Search among crystals that contain selenium for a target band gap

The question was which of 12 crystals that contain selenium has a band gap of 2.013 eV, within 0.100 eV. We calculated the band gap for one candidate at a time with evGW@r2SCAN in VASP. The structures used here had been relaxed beforehand with r2SCAN. Each candidate's mean atomic mass was available before the search:

```
candidate  structure  mean atomic mass (u)
ZnPbSe2       Pmn2_1                 107.6
AlHgAsSe         R3m                  95.4
PbSe       rock salt                 143.1
Pb2SeS          R-3m                 131.4
ZnBeSe2       Pmn2_1                  58.1
Cd3HgSe4          Cm                 106.7
AlCdAsSe         R3m                  73.3
CaWSe4        I4_1/a                  90.0
Pb3Te2Se      I4/mmm                 159.3
LaNbSe4       I4_1/a                  91.3
TlCu2BSe4        I-4                  82.3
MgZnSe2          R3m                  61.9
```

Earlier results for crystals that contain selenium showed that those with a higher mean atomic mass mostly have a smaller band gap. This guided the choice of candidates.

1. We started with PbSe, which gave 0.807 eV.
2. The value was below the target. We moved to a lower mean atomic mass and took ZnPbSe2 (107.6 u), which gave 1.966 eV.

This crystal met 2.013 eV, which ended the search after two runs.